**Target density in crystals that contain sulfur**

Goal: find one of 10 crystals that contain sulfur with a density of 3.4 g/cm³, within 0.1 g/cm³. Candidates are calculated one by one with PET-OMat-S in UPET 0.3.1. Candidates and their known mean atomic mass:

| candidate | mean atomic mass (u) |
|---|---|
| Ca2Hg2CS (P-6) | 87.57 |
| Hf2SiGeS2 (P-4m2) | 86.97 |
| ZnPb2Te2S (P3m1) | 127.84 |
| Y3Au3Se4S2 (R3) | 103.14 |
| Sr2ZnWS6 (Fm-3m) | 61.68 |
| BeAg2SnS4 (I-4) | 58.96 |
| MgZn2CdSeS3 (Cm) | 55.33 |
| Zn5Se4S (R3m) | 67.48 |
| MgCdS2 (P3m1) | 50.21 |
| ZrHfSiGeS2 (P-4m2) | 72.42 |

The choice follows a trend seen in earlier results for crystals that contain sulfur. When the mean atomic mass is higher, the density is mostly higher too.

We start with Ca2Hg2CS. It gives 6.8 g/cm³. Too high. We pick a candidate with a lower mean atomic mass, MgCdS2 (50.21 u). The result is 3.4 g/cm³. The search is complete. This is the crystal it was looking for.